**Finding the pressure for a set minimum direct gap in Zr2HfSiO8 (I-4)**

The search varies the pressure until the minimum direct gap of Zr2HfSiO8 (I-4) matches 4.441 eV within 0.010 eV, using PBE in VASP. Only the settings 0, 5, 10, 15 and 20 GPa are available for this search.

The search begins at 10 GPa, which yields 4.309 eV. The value is too low, and a single run gives no direction, so the next run uses 0 GPa. It yields 4.157 eV. By a linear estimate from the last two runs, the target lies at about 18.7 GPa. At the nearest setting, 20 GPa, the result is 4.444 eV. This result is close enough to 4.441 eV, and the search ends after three runs.